For Cs2AgBiBr6 (Fm-3m), the share of Br replaced by I is sought at which the formation energy comes to -1.20 eV/atom, with a tolerance of 0.01 eV/atom. Each run uses r2SCAN as implemented in GPAW 26.7.0. The available runs are restricted to the settings 0, 33.3, 66.7, 83.3 and 100 %.

The search starts at 66.7 %, where the result is -1.24 eV/atom.

The result lies below the target. To establish the direction, a second calculation is carried out at 83.3 %, which yields -1.20 eV/atom.

The result agrees with the target of -1.20 eV/atom within the tolerance, so no further run is needed.